At which strain along [110] under uniaxial stress does the volume per atom of GaAs (zinc blende) reach 23.02 Å³, within 0.02 Å³? I answer this with bond-order calculations in LAMMPS. The settings I can compute are limited to 0, +1, +2 and +3 %.

The first run, at 0 %, gives 22.71 Å³. So far the result is too low. Because stretching a crystal usually gives it more volume, the next run used +2 %. It gives 22.93 Å³.

Drawing a straight line through the last two results puts the target near +2.8 %. At +3 %, the nearest setting, I obtain 23.03 Å³. The value is close enough to 23.02 Å³, so I end the search after three runs.

I summarise all of these runs in the following table, in the order made.

| strain (%) | volume per atom (Å³) |
|---|---|
| 0 | 22.71 |
| 2 | 22.93 |
| 3 | 23.03 |